The task is to find, among 15 crystals of four elements, a crystal whose band gap is 2.1 eV within 0.2 eV. Each candidate is calculated in turn with HSEsol, using the unnamed plane-wave code. Before these calculations were made, each structure was relaxed using r2SCAN.

Each candidate's mean atomic mass is available in advance, and the values are set out below.

```
candidate	structure	mean atomic mass (u)
ZrHfSi2O8	C2/m	37.82
Al3InAsP3	Pmm2	45.45
La2ScAlO6	P4/mmm	44.58
CaHfAl2O6	P4/mmm	36.85
V2GeO4F2	Pnma	30.72
SrAl2SnO6	I-42m	35.63
ZrHfPb2O6	Fm-3m	78.01
Mg2Zn2CdTe5	Imm2	92.98
Li2BiSbO6	P4/m	44.06
Ge4TeSe2S5	Cm	61.36
In5Sb2AsP2	R3m	95.45
CsInMoS4	F-43m	67.42
Cu2AuPdSn2	P4/nmm	111.32
Ag2AuPdSn2	P4/nmm	126.09
Cu2GeTeS2	Imm2	65.24
```

We are guided by earlier results for crystals of four elements: within this group, a higher mean atomic mass mostly goes with a smaller band gap.

The first candidate is V2GeO4F2, whose band gap comes out at 2.6 eV.

That is too high, so we turn to a crystal with a higher mean atomic mass: ZrHfSi2O8, whose mean atomic mass is 37.82 u. It gives 4.3 eV.

Contrary to the rule of thumb, ZrHfSi2O8 takes us further from the target. Clearly the mean atomic mass does not settle the matter alone, and we continue. Since the value is too high, we choose ZrHfPb2O6, with a higher mean atomic mass of 78.01 u, and obtain 3.4 eV.

Too high, so a higher mean atomic mass is wanted. We take Cu2AuPdSn2 (111.32 u), which yields 0.0 eV.

The straight line through the last pair of results reaches the target at a mean atomic mass of about 90.75 u. We therefore take Mg2Zn2CdTe5, whose mean atomic mass is 92.98 u, and find 2.2 eV.

With this result we have found the crystal sought, and the search ends.